What pressure gives PtSi (Pnma) the mean nearest-neighbour distance we want?

At which pressure does the mean nearest-neighbour distance of PtSi (Pnma) reach 2.4023 Å, give or take 0.0008 Å? Calculations with LDA in SIESTA can answer that. Only 0, 3, 6 and 12 GPa are available as settings for the runs.

At 0 GPa, the first calculation comes out at 2.4192 Å. With the current value too high, we can use a simple physical fact. Pressure usually brings the atoms closer together. Following this, the search moves to 3 GPa and obtains 2.4151 Å. A straight line through the last two runs reaches the target at about 12.4 GPa. The nearest available setting is 12 GPa, which gives 2.4026 Å. With this result inside the tolerance, the search is complete after three runs.

All of the runs mentioned so far are collected below, in the order they were done.

```
pressure (GPa)  mean nearest-neighbour distance (Å)
0                                            2.4192
3                                            2.4151
12                                           2.4026
```